# Finding the pressure that gives Pd2PbO3 (Cmmm) the wanted lattice parameter b

Task: find the pressure at which the lattice parameter b of Pd2PbO3 (Cmmm) reaches 12.44 Å, within 0.02 Å. Each trial is a PBEsol calculation in VASP 6.6.1. For this exercise, the available settings are limited to 0, 4, 8 and 12 GPa.

We start at 0 GPa and obtain 12.54 Å. So far the result is too high, and it is known that pressure usually shortens the lattice parameters. The search therefore continues with 8 GPa and obtains 12.17 Å. A straight line through the last two runs reaches the target at about 2.2 GPa. The nearest available setting is 4 GPa, which gives 12.44 Å. The target of 12.44 Å is now met within the tolerance, and the search is complete.

The table below lists every run described above, in the order in which they were made.

| pressure (GPa) | b (Å) |
|---|---|
| 0 | 12.54 |
| 8 | 12.17 |
| 4 | 12.44 |